# Finding the biaxial strain in the (010) plane that gives MgSiN2 (Pna2_1) a specified minimum direct gap

This problem asks for the biaxial strain in the (010) plane that brings the minimum direct gap of MgSiN2 (Pna2_1) to 4.376 eV, within 0.010 eV. Each run is a PBE calculation in CP2K. Runs are possible at -0.5, 0, +0.5 and +1 %, and at no intermediate or other setting.

The first run, at 0 %, gives 4.416 eV. The value is too high, but the direction in which to move is not yet known. A second run is therefore made at +1 %, giving 4.275 eV.

A straight line through the last two runs reaches the target at about +0.28 %. The nearest available setting is +0.5 %, which gives 4.347 eV. The search ends without a setting that reaches 4.376 eV within the tolerance. Between the neighbouring settings 0 % and +0.5 % the target is crossed, but neither result is close enough. Of the two, +0.5 % comes closest with 4.347 eV. Interpolating linearly gives about +0.29 %.